### Finding the right biaxial strain in the (001) plane for a target in-plane stress in MgS (rock salt)

My question here is simple: what biaxial strain in the (001) plane brings the in-plane stress of MgS (rock salt) to -3.8 GPa, give or take 0.3 GPa? To find out, I ran PET-OMAD-S calculations in UPET 0.3.1. Only the following settings could be computed: -2, -1, +1 and +2 %.

The first calculation, at +2 %, comes out at 2.8 GPa. So far the value was too high. It is well established that more stretching needs more tensile stress, so the next setting to try was -1 %, and it gave -1.7 GPa. By a straight line through the last two points, the target should lie around -2.4 %. At -2 %, the nearest setting, the result is -3.7 GPa. Since this is within the tolerance, there was no need for another run.